### Finding the strain along [1-100] under uniaxial stress at which SiGe2Pb (R3m) reaches a target volume per atom

The goal is a volume per atom of 25.79 Å³ for SiGe2Pb (R3m), within 0.02 Å³, by adjusting the strain along [1-100] under uniaxial stress. The runs below were done with PBEsol in VASP 6.6.1. Of all the settings one might want, only -3, -2, -1 and 0 % can actually be computed.

The first run, at 0 %, gives 26.01 Å³. So far the result is too high, and because stretching a crystal usually gives it more volume, the search moves to −2 %. That run gives 25.78 Å³. That counts as a match for the target, and the search is finished after two runs. Exactly 25.79 Å³ would lie at about −1.91 %, judging by interpolation between the runs.